We look for a crystal among 8 crystals of space group P3m1 whose effective electron mass is 0.058 mₑ, to within 0.008 mₑ. Each candidate is calculated in turn, using LDA in SIESTA. The crystal structures were relaxed beforehand with PBEsol.

The minimum direct gap of each candidate is known from earlier calculations. The values are listed below.

| candidate | minimum direct gap (eV) |
|---|---|
| Zn2CdHgTe4 | 0.325 |
| AlGaInN3 | 0.958 |
| MgZn2O3 | 1.352 |
| AlGa5N6 | 2.292 |
| YAlN2 | 2.490 |
| AlGaIn4N6 | 0.324 |
| ZnPbSe2 | 1.373 |
| GaIn2P3 | 0.531 |

Earlier results for crystals of space group P3m1 show that those with a larger minimum direct gap mostly have a larger effective electron mass. This trend guides the choice of candidates.

The first candidate is AlGa5N6. Its effective electron mass comes out as 0.200 mₑ.

The value is above the target. The next candidate needs a smaller minimum direct gap. MgZn2O3 has 1.352 eV and gives 0.237 mₑ.

Against the trend, MgZn2O3 gives a result further from the target. The search goes on, with minimum direct gap as a guide but not a rule. Being above the target, this result leads us to AlGaIn4N6, which has a smaller minimum direct gap of 0.324 eV. The calculation returns 0.061 mₑ.

This crystal fulfils the target of 0.058 mₑ. The search is complete.